I look for a work function of 4.311 eV, within 0.050 eV, among 12 films with (101) faces. Each candidate is calculated separately with PBE in VASP 6.6.1. Each candidate's mean nearest-neighbour distance, taken from earlier calculations, is shown below.

\begin{tabular}{lrrr}
\hline
candidate & crystal structure & film & mean nearest-neighbour distance (Å) \\
\hline
Mg2Zn(101) & I4/mmm & 12.4 Å & 2.86 \\
CaCo2As2(101) & I4/mmm & 7.5 Å & 2.40 \\
BaRu2As2(101) & I4/mmm & 11.9 Å & 2.62 \\
Ni2Pd(101) & I4/mmm & 10.3 Å & 2.46 \\
ZnPd(101) & – & 9 Å, Zn at the surface & 2.63 \\
SrCa(101) & P4/mmm & 13.4 Å & 3.97 \\
Sc2Co(101) & I4/mcm & 6.3 Å & 2.51 \\
CrSb2(101) & I4/mcm & 8.6 Å & 2.75 \\
LaRu2P2(101) & I4/mmm & 11.4 Å & 2.47 \\
PdPb2(101) & I4/mcm & 4.5 Å & 2.82 \\
Zr4CuHg(101) & P4/mmm & 9.3 Å & 2.93 \\
LaMn2Ge2(101) & I4/mmm & 11.4 Å & 2.56 \\
\hline
\end{tabular}

For films with (101) faces, I know from earlier results that the work function is mostly smaller when the mean nearest-neighbour distance is larger. I pick candidates accordingly.

1. First candidate: Ni2Pd(101). Result: 4.655 eV.
2. That is above the target. Next is CrSb2(101), with a larger mean nearest-neighbour distance of 2.75 Å. Result: 4.335 eV.

So this is the one, and I stop here.